For Al5In2BN8 (P3m1), the mean nearest-neighbour distance depends on the pressure. Runs with PBE in VASP 6.6.1 are used to find where it equals 1.8521 Å, within 0.0008 Å. Runs are possible at 0, 1.5, 3 and 4.5 GPa and at no other setting.

The search starts at 0 GPa, where the value is 1.8625 Å. The value so far is too high. It is known that pressure usually brings the atoms closer together. The next setting is therefore 3 GPa, on the side this points to. It gives 1.8537 Å. The last step went the right way but not far enough. The next run, further on at 4.5 GPa, gives 1.8495 Å. The search therefore finds no suitable setting. The target of 1.8521 Å lies between the results of the adjacent settings 3 GPa and 4.5 GPa. Both lie outside the tolerance. The closer one is 3 GPa, which yields 1.8537 Å. Interpolating linearly between the two gives about 3.6 GPa.